Task: find the pressure at which Co5Ir (Amm2) has a lattice parameter c of 12.89 Å (tolerance 0.01 Å). Method: SevenNet-0, in SevenNet. Restriction: the setting is limited to 0, 1.5, 3 and 6 GPa.

The first run is at 1.5 GPa and gives 13.02 Å. The value so far is too high. Since pressure usually shortens the lattice parameters, the next setting is 3 GPa, on the side this indicates. It gives 12.97 Å.

By a straight line through the last two points, the target lies at about 5.4 GPa. Next run at 6 GPa, the nearest possible setting, gives 12.89 Å. This is close enough to the target, and the search ends here after three runs.